# Which of the crystals that contain sulfur has the wanted Young's modulus

Our goal is a Young's modulus of 58.9 GPa, within 3.0 GPa, among 14 crystals that contain sulfur. We run PET-OMat-S+D3(BJ) in UPET on one candidate at a time. We start from the formation energy of each candidate, which earlier calculations provide. The table shows the values.

| candidate | structure | formation energy (eV/atom) |
|---|---|---|
| VReMo2S8 | Imm2 | -0.9521 |
| Sb4Te5S | Pm | -0.1504 |
| Cd3Hg3Te4S2 | Pm | -0.2550 |
| GeSnS4 | I4_1/a | -0.4259 |
| GaIn3SeS3 | Pm | -0.5830 |
| LiAl5S8 | F-43m | -1.2622 |
| SbAsTe2S | R3m | -0.1372 |
| In8Se5S3 | Pm | -0.5287 |
| Hf2Se3S | P-3m1 | -1.4300 |
| Bi4TeS5 | C2/m | -0.3789 |
| Co2SbAsS2 | P2_1 | -0.5218 |
| InBi2SbS6 | Cm | -0.4323 |
| ZrHf2Se5S | P3m1 | -1.3969 |
| Ga3InS6 | P1 | -0.7368 |

We can use a trend from earlier results here. For crystals that contain sulfur, those with a higher formation energy mostly have a lower Young's modulus.

We start with VReMo2S8, which gives 92.8 GPa.

To bring the result down, we choose Ga3InS6, whose formation energy of -0.7368 eV/atom is higher. Its result is 57.2 GPa.

With this result, the crystal we were after has been found.